### How to set the thickness of a film with (010) faces so that Ba3P4 (Fdd2) reaches a chosen electron affinity

To find the thickness of a film with (010) faces that brings the electron affinity of Ba3P4 (Fdd2) to 1.99 eV (within 0.03 eV), I ran a series of r2SCAN calculations with VASP. For this one, runs can be done at 4.6, 9.2, 13.8 and 18.3 Å and nowhere in between.

A first calculation at 18.3 Å comes out at 2.25 eV. Too high on the first try, and that try was already at one end of the range. So the remaining candidates all lie on one side, and the next run uses 13.8 Å, giving 2.18 eV. That step went the right way but not far enough, so the next run is further on, at 9.2 Å. It gives 1.98 eV. The result is within the tolerance around the target, which ends the search after three runs.